We search 13 crystals that contain selenium for a minimum direct gap of 1.5 eV, allowing a tolerance of 0.1 eV. Each candidate is treated individually with Quantum ESPRESSO at the RPBE level. Prior to these calculations, all structures had been relaxed using PBEsol.

For every candidate, the mean atomic mass is available beforehand and is summarized in the table.

| candidate | mean atomic mass (u) |
|---|---|
| NbCu3Se4 (P-43m) | 74.9 |
| WSe3 (P4/mbm) | 105.2 |
| Zn3CdSe4 (P-43m) | 78.1 |
| Zn2SeS (Cm) | 60.4 |
| Zn3SeS2 (P3m1) | 56.5 |
| Mg3Te2Se (P3m1) | 67.8 |
| VCu3Se4 (P-43m) | 69.7 |
| PbSe (rock salt) | 143.1 |
| Cd3Te2Se (P3m1) | 111.9 |
| Zn3HgSeS3 (P3m1) | 71.5 |
| ZrHfTi2Se8 (Pm) | 83.1 |
| ZnSe (P6_3mc) | 72.2 |
| Mg2Hg3Se5 (Imm2) | 104.5 |

For crystals that contain selenium, prior data suggest that the mean atomic mass and the minimum direct gap move in opposite directions: a higher mean atomic mass mostly coincides with a smaller minimum direct gap. This relation is used to guide the search.

For the first candidate, PbSe, the calculation yields 0.3 eV. The result being too low, the search proceeds to Mg2Hg3Se5, whose mean atomic mass of 104.5 u is lower. It returns 0.4 eV. With the result too low, Zn2SeS is selected for its lower mean atomic mass (60.4 u). Its calculated value is 1.9 eV. A linear estimate places the target at a mean atomic mass of about 72.2 u. Among the candidates still available, ZnSe (72.2 u) lies nearest and returns 1.5 eV. Its result meets the target of 1.5 eV, so this is the crystal that was looked for.